# A target linear thermal expansion coefficient at 300 K among crystals that contain carbon

The task is to find, among 11 crystals that contain carbon, a crystal with a linear thermal expansion coefficient at 300 K of 7.67 ×10⁻⁶/K, to within 0.10 ×10⁻⁶/K, calculating one candidate at a time with PBEsol in VASP 6.6.1. To start with, this is the formation energy of each candidate from earlier calculations:

| candidate | structure | formation energy (eV/atom) |
|---|---|---|
| HfTi3C4 | Pm-3m | -0.8932 |
| TiNbC2 | P4/mmm | -0.8099 |
| NbC | WC type | -0.2132 |
| Zr2CO | R-3m | -1.9203 |
| Si3C | P3m1 | 0.2746 |
| SiGe2C | P-4m2 | 0.4955 |
| ZrTa2C3 | I4/mmm | -0.7610 |
| HfMoC2 | P-3m1 | -0.1483 |
| MgCO3 | R-3c | -2.1442 |
| HfNbC2 | P4/mmm | -0.8415 |
| ZrC | rock salt | -0.9343 |

What guides the choice is a trend in earlier results for crystals that contain carbon: where the formation energy is higher, the linear thermal expansion coefficient at 300 K is mostly smaller.

Our first pick is Si3C. It comes out at -0.96 ×10⁻⁶/K.

We're below the target, so we pick MgCO3, whose formation energy of -2.1442 eV/atom is lower. That gives 10.87 ×10⁻⁶/K.

The result is too high, so a crystal with a higher formation energy comes next: ZrC, with a formation energy of -0.9343 eV/atom. It gives 5.45 ×10⁻⁶/K.

Since that is too low, Zr2CO, with a lower formation energy of -1.9203 eV/atom, is next. Result: 6.94 ×10⁻⁶/K.

So here is where the search ends up. Going by the results so far and the rule we used to steer it, the crystal we want should have its formation energy somewhere between -2.1442 eV/atom and -1.9203 eV/atom, but none of the untried candidates falls in that window. After four runs, the closest we got was the value of Zr2CO, at 6.94 ×10⁻⁶/K.